Volume per atom of TiS2 (R-3m) as a function of pressure

Goal of this search: a volume per atom of 19.57 Å³ for TiS2 (R-3m), with a tolerance of 0.10 Å³. The setting varied is pressure. Calculations use rev-vdW-DF2 in Quantum ESPRESSO 7.5. Only a limited set of settings is available. It consists of 0, 1, 2, 3 and 4 GPa.

First try: 0 GPa. This gives 20.67 Å³. Here the result is too high. It is known that pressure lowers the volume per atom. Following this, we try 2 GPa. It yields 19.56 Å³. Target reached: 2 GPa gives 19.56 Å³. The search needed two runs.